At what biaxial strain in the (010) plane does the volume per atom of SnSiO4 (Cmmm) reach 10.57 Å³, within 0.03 Å³? To be settled by PBE calculations in GPAW. Possible settings for the runs: 0, +1, +2 and +3 % only.

Run 1, at 0 %, gives 10.21 Å³. +2 % next, because the value is too low and stretching a crystal usually gives it more volume. Result: 10.58 Å³.

That meets the target of 10.57 Å³ within tolerance. No further runs needed. For exactly 10.57 Å³, interpolation between the runs gives a setting of about +1.95 %.